A wanted maximum zone-centre phonon frequency without LO shift and where to find it among crystals of space group P6_222

We now ask which of 12 crystals of space group P6_222 has a maximum zone-centre phonon frequency without LO shift of 987.6 cm⁻¹, within 30.0 cm⁻¹, calculating the maximum zone-centre phonon frequency without LO shift for one candidate at a time with PBEsol in Quantum ESPRESSO 7.5. Each candidate's mean nearest-neighbour distance is already available from earlier calculations, and the table below sets these values out.

```
candidate  mean nearest-neighbour distance (Å)
CdF2                                      2.11
CO2                                       1.39
MgF2                                      1.87
CrSi2                                     2.45
TiO2                                      1.81
WSi2                                      2.56
BeF2                                      1.55
SiO2                                      1.61
SnO2                                      1.94
SiS2                                      2.14
SiSe2                                     2.30
ZnF2                                      1.89
```

Within crystals of space group P6_222, earlier results show that a lower maximum zone-centre phonon frequency without LO shift is mostly found together with a larger mean nearest-neighbour distance, and we let this guide the choice.

The first candidate is SiO2, and the calculation gives a maximum zone-centre phonon frequency without LO shift of 1179.9 cm⁻¹. Since the result is too high, MgF2 comes next. Its mean nearest-neighbour distance of 1.87 Å is larger. The calculation gives 621.4 cm⁻¹. A straight line through the last two results puts the target at a mean nearest-neighbour distance of about 1.70 Å. Of the crystals left, TiO2 comes nearest, with 1.81 Å, and it gives 977.3 cm⁻¹. With this result inside the tolerance, we have found the crystal we were looking for.